## Which of the crystals that contain sodium has the wanted band gap

Which of 15 crystals that contain sodium has a band gap of 5.18 eV, within 0.30 eV? We calculate the band gap one candidate at a time with mBJ in VASP. Before these calculations, PBEsol relaxes the crystal structures.

Each candidate comes with a known mean atomic mass, listed below.

| candidate | structure | mean atomic mass (u) |
|---|---|---|
| NaLiMgGeO4 | Cm | 23.86 |
| Na2CaSe2 | Ibam | 48.80 |
| Na2NbNO6 | R32 | 24.89 |
| NaLi3O2 | Pn-3m | 12.63 |
| NaAg3S2 | Ibam | 68.45 |
| Na2LiSb | P6_3mc | 43.67 |
| Na2Li2I2O | I4/mmm | 47.09 |
| RbNaH2O2 | Pm | 23.75 |
| Na2ICl | P4/mmm | 52.08 |
| NaBH4 | P4_2/nmc | 6.31 |
| Na3LiF4 | Pm-3m | 18.99 |
| NaYGe2O6 | P4/mmm | 35.31 |
| NaBiTeSe | P3m1 | 109.64 |
| Na2LiY3S6 | C2/m | 42.67 |
| Na2MgSn | P6_3/mmc | 47.25 |

Earlier results on crystals that contain sodium guide the search. In that group, crystals whose mean atomic mass is higher mostly have a smaller band gap.

1. The first candidate is Na2NbNO6, and its band gap comes out as 4.18 eV.
2. The result falls short of the target. Next comes Na3LiF4, whose mean atomic mass is lower at 18.99 u, and it yields 10.97 eV.
3. That is too high, so we take a crystal with a higher mean atomic mass: NaLiMgGeO4, with 23.86 u. It gives 5.38 eV.

That matches the target 5.18 eV within the tolerance, and the search stops at this crystal after three runs.